We look for a crystal with an effective electron mass of 0.153 mₑ, give or take 0.030 mₑ, among 11 crystals of four elements. The calculations use PBEsol in GPAW 26.7.0 and are done for one candidate at a time. Before the search, we gather the band gap of each candidate from earlier calculations into a table.

| candidate | band gap (eV) |
|---|---|
| GaInSeS (Pm) | 0.783 |
| SrCaHf2O6 (Fm-3m) | 3.657 |
| Al2GaInS6 (R3) | 1.607 |
| Cd2HgC3N6 (C2/m) | 1.402 |
| AlIn4As2P3 (Cm) | 0.566 |
| AlCuAsCl (R3m) | 0.982 |
| CaCdC2O6 (R-3) | 3.552 |
| Li2YBiS4 (C2/m) | 1.904 |
| RbMnCuS2 (I-4m2) | 1.210 |
| BaSrZr2O6 (I-42m) | 3.513 |
| ZnSnSeS (P3m1) | 0.620 |

Earlier calculations on crystals of four elements show that the effective electron mass mostly increases with the band gap. This rule, which we apply only to crystals of four elements, guides the choice. For the first candidate, CaCdC2O6, we obtain an effective electron mass of 0.858 mₑ. The result is above the target. The next candidate should have a smaller band gap, so we take GaInSeS (0.783 eV) and obtain 0.302 mₑ. Since the value is too high, we look for a smaller band gap. AlIn4As2P3, at 0.566 eV, gives 0.051 mₑ. A straight line through the last two results puts the target at a band gap of about 0.654 eV. Of the remaining crystals, ZnSnSeS comes nearest (0.620 eV), and it gives 0.127 mₑ. The result fits the target of 0.153 mₑ, so this is the crystal we wanted. In all, the search took four runs.